Minimum direct gap across crystals that contain arsenic and the search for a target value

Which of these 12 crystals that contain arsenic has a minimum direct gap of 2.561 eV, within 0.060 eV? To find out, I calculate the minimum direct gap for one candidate at a time with HSE06@PBE in GPAW 26.7.0. The structures used here come from an earlier relaxation with PBE, not with the method used for these values. The mean atomic mass of each candidate is already known and is listed below.

```json
[
  {"candidate": "Ga4AsP3 (Cm)", "mean atomic mass (u)": 56},
  {"candidate": "Li2Zn2AsP (R3m)", "mean atomic mass (u)": 42},
  {"candidate": "Na3AsS4 (P-42_1c)", "mean atomic mass (u)": 34},
  {"candidate": "AsPO5 (Cc)", "mean atomic mass (u)": 27},
  {"candidate": "Al2Ga2AsP3 (Fmm2)", "mean atomic mass (u)": 45},
  {"candidate": "Al2Ga2InAs5 (Imm2)", "mean atomic mass (u)": 68},
  {"candidate": "Al2InAs3 (Imm2)", "mean atomic mass (u)": 66},
  {"candidate": "Al3In3As5P (P3m1)", "mean atomic mass (u)": 69},
  {"candidate": "AlAs (zinc blende)", "mean atomic mass (u)": 51},
  {"candidate": "Al2Ga2AsP3 (Amm2)", "mean atomic mass (u)": 45},
  {"candidate": "In5AsP4 (I-4)", "mean atomic mass (u)": 77},
  {"candidate": "BiSbAs2O10 (P-1)", "mean atomic mass (u)": 46}
]
```

Among crystals that contain arsenic, a higher mean atomic mass has mostly gone with a smaller minimum direct gap in earlier results. That helped decide which candidate to try.

The first candidate was Li2Zn2AsP, with a minimum direct gap of 1.733 eV. The result lies below the target. The next candidate was AsPO5, with a lower mean atomic mass of 27 u, and it gave 4.768 eV. Drawing a straight line through the last two results, the target should lie near a mean atomic mass of 38 u. The closest remaining candidate is Na3AsS4 (34 u), which gave 2.536 eV. Since that is close enough to 2.561 eV, this crystal is the one the search was meant to find, and the search ends after three runs.